There are 12 candidates, all of them crystals that contain indium. We want one with a transverse speed of sound of 1.9 km/s, accurate to 0.1 km/s. The calculations use PET-MAD-S 1.6, run in UPET 0.3.1. Earlier calculations provide one number per candidate, the mean nearest-neighbour distance. The table shows them.

| candidate | mean nearest-neighbour distance (Å) |
|---|---|
| GaIn2B3Sb6 (P3m1) | 2.4267 |
| Sc6GaInN8 (Fmm2) | 2.0816 |
| Al3In2Sb5 (Imm2) | 2.6959 |
| In4SbAsP2 (Cm) | 2.6001 |
| Ba3Al2In2 (Immm) | 3.1088 |
| Al4GaInN6 (Cm) | 1.9090 |
| LuGaIn2 (P4/mmm) | 3.0882 |
| Al5Ga2InAs6N2 (Pm) | 2.2082 |
| InB3N4 (P3m1) | 1.6028 |
| In2Ru (P4/mmm) | 2.7495 |
| GaIn4As2N3 (R3m) | 2.2286 |
| AlGaIn3P5 (Cm) | 2.4315 |

We can use a trend found in earlier results for crystals that contain indium. In these crystals, the transverse speed of sound is mostly lower where the mean nearest-neighbour distance is larger. That guides our choice. First we take GaIn2B3Sb6. Its transverse speed of sound is 2.3 km/s. The result exceeds the target. The next candidate should have a larger mean nearest-neighbour distance. We take In4SbAsP2, whose mean nearest-neighbour distance is 2.6001 Å, and obtain 2.2 km/s. That value is too high. A larger mean nearest-neighbour distance should help, so we try Al3In2Sb5 (2.6959 Å). The result is 2.2 km/s. This is too high. So we choose a crystal with a larger mean nearest-neighbour distance: In2Ru, with 2.7495 Å. It gives 2.6 km/s. The result for In2Ru moved away from the target. This goes against the rule of thumb. Clearly the mean nearest-neighbour distance is not all that counts. We continue the search. We are above the target. We therefore move to a larger mean nearest-neighbour distance. The candidate LuGaIn2 has 3.0882 Å and gives 1.9 km/s. The value matches the target within the tolerance. This crystal is the one sought, found after five runs.